Among 12 point defects in crystals that contain antimony, the one with a change in volume per atom of 0.766 %, within 0.100 %, is sought. The change in volume per atom is calculated with CHGNet 0.3.0 in the chgnet package for one candidate at a time.

The following table lists the distance to the site's neighbours of every candidate, as known from earlier calculations.

```
candidate    crystal structure                                               defect  mean distance to neighbours (Å)
Ga3In2Sb5                   C2                           Be-doped, cell of 30 atoms                            2.464
ScNiSb            half-Heusler                           Pt-doped, cell of 48 atoms                            2.765
ScAlSb2                    R3m                           Mg-doped, cell of 28 atoms                            2.835
InSb                    Cmc2_1  12.5% Ti, +3.6% biaxial strain in the (11-20) plane                            2.646
In4Sb2AsP                   Cm      12.5% Si, +3% biaxial strain in the (001) plane                            2.563
Ga3Sb2As                 I-4m2                                               20% Se                            2.653
Al3InSb2As2                 C2                            S-doped, cell of 32 atoms                            2.542
GaIn7Sb8                 P-4m2                                             12.5% Ge                            2.611
In4SbAs3                 P-43m                           Sn-doped, cell of 32 atoms                            2.805
Al3Sb2As                  P3m1                           Se-doped, cell of 36 atoms                            2.651
Al5InSb6                    Pm                           Ge-doped, cell of 24 atoms                            2.673
NaSbSe2                   R-3m                           Br-doped, cell of 64 atoms                            3.174
```

The choice of candidates is guided by earlier results for point defects in crystals that contain antimony, in which a larger distance to the site's neighbours mostly goes with a larger change in volume per atom.

The calculation of In4Sb2AsP with 12.5% Si is carried out first and gives −1.650 %. This result is below the target, so a crystal with a larger distance to the site's neighbours is taken next: Mg-doped ScAlSb2, whose distance to the site's neighbours is 2.835 Å. It gives −0.304 %. The last result falls short of the target. A candidate with a larger distance to the site's neighbours is therefore calculated: Br-doped NaSbSe2 (3.174 Å), which yields 2.247 %. The search was concluded without a match after three runs. Based on the results obtained and the rule used to guide the search, the sought crystal is expected to have a distance to the site's neighbours between 2.835 Å and 3.174 Å, but none of the untried candidates falls within this range. The closest result was obtained for Mg-doped ScAlSb2, with −0.304 %.